At which share of O replaced by Se does the density of CaO (rock salt) reach 3.571 g/cm³, within 0.030 g/cm³? Calculations with LDA in Quantum ESPRESSO answer this. Calculations are available only at the following settings: 0, 25, 50, 75 and 100 %.

A first calculation at 25 % yields 3.636 g/cm³. The value is above the target, but the direction is not yet known, so we try 0 %. This gives 3.563 g/cm³. Here the result meets the tolerance, and the search ends.